Target: an effective hole mass of 0.721 mₑ, within 0.050 mₑ. Candidates: 10 crystals that contain hafnium. I calculate them one by one with PBE+D3(BJ), in VASP 6.6.1.

Known band gaps of the candidates, from earlier calculations:

```json
[
  {"candidate": "Hf3PtS8", "structure": "P2/m", "band gap (eV)": 0.902},
  {"candidate": "Hf3TeS5", "structure": "R3", "band gap (eV)": 0.592},
  {"candidate": "HfSn4S10", "structure": "P-3m1", "band gap (eV)": 1.063},
  {"candidate": "HfZnAl2O6", "structure": "P-3m1", "band gap (eV)": 1.082},
  {"candidate": "Zr4Hf3SnS16", "structure": "C2/m", "band gap (eV)": 0.430},
  {"candidate": "HfPbN2", "structure": "P3m1", "band gap (eV)": 1.030},
  {"candidate": "ZrHfSeS3", "structure": "P3m1", "band gap (eV)": 0.397},
  {"candidate": "HfSnS4", "structure": "P-3m1", "band gap (eV)": 0.913},
  {"candidate": "HfSb2H2O6", "structure": "P-3m1", "band gap (eV)": 2.764},
  {"candidate": "ZrHfSi2O8", "structure": "Amm2", "band gap (eV)": 2.742}
]
```

For crystals that contain hafnium, I know from earlier results that the effective hole mass is mostly larger when the band gap is larger. I pick candidates accordingly.

1. First candidate: Hf3TeS5. Result: 0.400 mₑ.
2. Too low a result was obtained, and the next candidate, HfPbN2, was picked for its larger band gap of 1.030 eV. Its result is 0.714 mₑ.

So this is the one, and I stop here.